The target is a longitudinal speed of sound of 3.67 km/s, with a tolerance of 0.20 km/s. There are 12 crystals of three elements to choose from. Each longitudinal speed of sound comes from a PET-OMAD-S+D3(BJ) calculation in UPET 0.3.1.

The table below lists the mean nearest-neighbour distance of each candidate. These values come from earlier calculations.

```
candidate         mean nearest-neighbour distance (Å)
AlIn2Sb3 (P3m1)                                2.7081
In4As3P (Amm2)                                 2.5671
Ga2InSb3 (P3m1)                                2.6425
Ga7Sb2As5 (R3m)                                2.4563
GaInAs2 (P-4m2)                                2.4868
TiSi3C4 (P3m1)                                 1.8881
ZnGeN2 (R-3m)                                  2.0627
Hf3Si3N8 (C2)                                  1.7921
Si7GeC8 (Pm)                                   1.8779
HfSi7C8 (Pm)                                   1.8842
Al5As2P3 (I-4m2)                               2.3722
GaInP2 (P-4m2)                                 2.3937
```

The choice of candidate relies on earlier results for crystals of three elements. In those results, the longitudinal speed of sound is mostly lower where the mean nearest-neighbour distance is larger.

Candidate one is Hf3Si3N8. Its calculated longitudinal speed of sound is 6.09 km/s.

This lies above the target. Next is TiSi3C4, whose mean nearest-neighbour distance is larger, at 1.8881 Å. Its result is 10.02 km/s.

TiSi3C4 did not follow the tendency. Its result is further from the target. The mean nearest-neighbour distance is not the whole story, and the search goes on. Over target, so larger mean nearest-neighbour distance next. Candidate AlIn2Sb3, mean nearest-neighbour distance 2.7081 Å. Result: 3.77 km/s.

This matches the target of 3.67 km/s within the tolerance. The search ends with this crystal.